Finding the uniaxial strain along z that gives AgInTe2 (chalcopyrite) the wanted pressure

The question here is at which uniaxial strain along z the pressure of AgInTe2 (chalcopyrite) reaches 1.2 GPa, within 0.1 GPa. I answer it with calculations using LDA in the unnamed code. The setup allows runs at -3, -2.25, -1.5 and −0.75 %, with no settings in between or beyond these.

The first run, at −3 %, gives 1.6 GPa.
The value so far is too high. Since stretching a crystal lowers the pressure in it, the next run moves to −2.25 %, which gives 1.2 GPa.
This meets the target of 1.2 GPa within the tolerance, which ends the search.